### On the biaxial strain in the (001) plane required for a given c-axis Drude plasma energy of Rh (fcc)

The aim is to find the biaxial strain in the (001) plane at which the c-axis Drude plasma energy of Rh (fcc) equals 10.089 eV, within a tolerance of 0.020 eV. The calculations use LDA (VWN) in FLEUR. Prior to these calculations, all structures were relaxed with PBEsol. The set of settings at which calculations were possible is limited to -1.5, -0.75, +0.75 and +1.5 %.

The starting point is −1.5 %, for which the calculation returns 10.470 eV. A value that is too high at an extreme setting leaves only one direction open. Accordingly, −0.75 % was examined next, and it gave 10.383 eV. A linear estimate from the last two runs places the target near +1.78 %. The closest setting that can be used is +1.5 %, and there the value is 10.102 eV. This value meets the target of 10.089 eV within the tolerance, so no further runs are required.